# Finding the biaxial strain in the (110) plane at which K3NbO8 (I-42m) reaches a target strain normal to the plane

For K3NbO8 (I-42m), which biaxial strain in the (110) plane brings the strain normal to the plane to -0.875 %? We accept a result within 0.200 %. Calculations are done with PBEsol, using VASP. The available settings are -2, -1, +1 and +2 %. No other values can be run.

First run: -2 %. Result: 1.713 %. So far the value is too high. Physics helps here: a crystal that is stretched in a plane usually gets thinner across it. The next run therefore uses +1 % and gives -0.868 %. The result lies within the tolerance, so the search is over.